At which pressure does ZnBeGe2N4 (I-4) reach a volume per atom of 10.45 Å³, within 0.01 Å³? I worked this out with BEEF-vdW calculations in VASP 6.6.1. Keep in mind that the calculations can only be done at 0, 1.5, 3 and 4.5 GPa.

At 0 GPa, the first result was 10.63 Å³. With the current value too high, and given that pressure lowers the volume per atom, the sensible next step was 1.5 GPa. It produced 10.54 Å³.

A straight line through the last two runs reaches the target at about 3.0 GPa. The nearest setting available is 3 GPa, which gave 10.45 Å³. Since that falls inside the tolerance, no further runs were needed. In total it took three runs.